Question: at which biaxial strain in the (001) plane does Zr3N2O3 (Cmc2_1) reach a volume per atom of 14.553 Å³, to within 0.020 Å³? The answer comes from PBEsol calculations run in Quantum ESPRESSO 7.5. We only have calculations at 0, +0.75, +1.5 and +2.25 %, so those are the settings to choose from.

The first run, at 0 %, gives 14.155 Å³. So far the result is too low. We know that stretching a crystal usually gives it more volume, so the search moves to +0.75 %. That run gives 14.287 Å³. A linear estimate from the last two runs points to about +2.26 %. We use +2.25 %, the closest setting available, and get 14.561 Å³. This is close enough to the target of 14.553 Å³, and the search ends after three runs.